This section records a search for the biaxial strain in its plane at which the density of states near the Fermi level of NbWSe2S2 (single layer) equals 0.515 states/eV per atom to within 0.004 states/eV per atom. All runs used LDA in GPAW. The structures used here were relaxed beforehand with PBE. Calculations are possible at -0.75, 0, +0.75 and +1.5 % only, and at no other setting.

A first calculation at 0 % gives 0.543 states/eV per atom.

Too high, but from one run alone I could not tell which way to move. A second run at +1.5 % gives 0.487 states/eV per atom.

Taking the last two runs and joining them by a straight line gives about +0.75 % for the target. Running +0.75 %, the closest available, gives 0.515 states/eV per atom.

With this result the search is finished, after three runs in total.